**Screening films with (110) faces that contain oxygen for a target electron affinity**

The task is to find which of 13 films with (110) faces that contain oxygen has an electron affinity of 4.442 eV, within 0.100 eV. The electron affinity is calculated for one candidate at a time with HSE06@PBE in GPAW 26.7.0. Structural relaxation preceded the calculations and was carried out with PBEsol.

The band gap of each candidate is known from earlier calculations and is listed below.

| candidate | crystal structure | film | band gap (eV) |
|---|---|---|---|
| GeO2(110) | rutile | 15.7 Å | 3.153 |
| ZnBeO2(110) | I-42d | 6.0 Å | 4.520 |
| Si4SbN3O2(110) | – | 9 Å, Sb at the surface | 1.199 |
| TaGaO4(110) | I4_1/amd | 9.1 Å | 5.077 |
| In2Si2O7(110) | C2/m | 5.2 Å | 3.948 |
| ZnO(110) | zinc blende | 6.5 Å | 3.020 |
| SiO2(110) | C222_1 | 8.7 Å | 7.043 |
| Y2Si2O7(110) | C2/m | 16.1 Å | 5.984 |
| Hf3Sn3S10O2(110) | – | 8 Å, O at the surface | 1.675 |
| MgO(110) | rock salt | 10.4 Å | 3.684 |
| AlGaO3(110) | C2/m | 11.6 Å | 3.723 |
| Al2O3(110) | C2/m | 11.3 Å | 4.458 |
| GaPO4(110) | C222_1 | 5.0 Å | 6.391 |

For films with (110) faces that contain oxygen, earlier results indicate that the electron affinity is mostly smaller where the band gap is larger. This trend is used to select the next candidate. The search begins with Hf3Sn3S10O2(110), which gives 4.837 eV. Since the value exceeds the target, the search moves to a larger band gap and takes ZnO(110) (3.020 eV). Its result is 4.492 eV. With this result the target of 4.442 eV is met within the tolerance, and the search among the crystals ends here.